At what biaxial strain in the (010) plane does the mean nearest-neighbour distance of NiPd2Sn4 (Cm) reach 2.65 Å, to within 0.01 Å? This question is addressed here by calculations with r2SCAN in the unnamed plane-wave code. The set of settings at which calculations were possible is limited to -4.5, -3, -1.5 and 0 %.

A first run is made at 0 %, giving 2.69 Å. The value obtained so far is too high. Since stretching a crystal usually moves its atoms apart, the next run uses -1.5 %, which gives 2.68 Å. The direction was correct but the step too small. A further run at -4.5 % yields 2.63 Å. A linear estimate from the last two runs places the target near -3.3 %. The closest setting that can be used is -3 %, and there the value is 2.65 Å. This meets the target: at -3 %, the value is 2.65 Å.

The following table gathers the runs described in this section, listed in the order in which they were performed.

```
strain (%)  mean nearest-neighbour distance (Å)
0                                          2.69
-1.5                                       2.68
-4.5                                       2.63
-3                                         2.65
```